Question: which share of Se replaced by S brings the Young's modulus of Se (P3_221) to 24.1 GPa, within 0.3 GPa? We use PBE+D3(BJ) calculations in the unnamed code to find out. The available settings are 0, 33.3, 66.7, 83.3 and 100 %. No other values can be used.

Run 1 is at 0 %. We get 45.7 GPa. The first setting was at the edge of the range. Its result is too high. The remaining settings all lie on one side of it. Next comes 33.3 %, which gives 36.5 GPa.

A straight line through the last two runs reaches the target at about 78 %. The nearest available setting is 83.3 %. It gives 24.1 GPa. This is within the tolerance, so the search ends.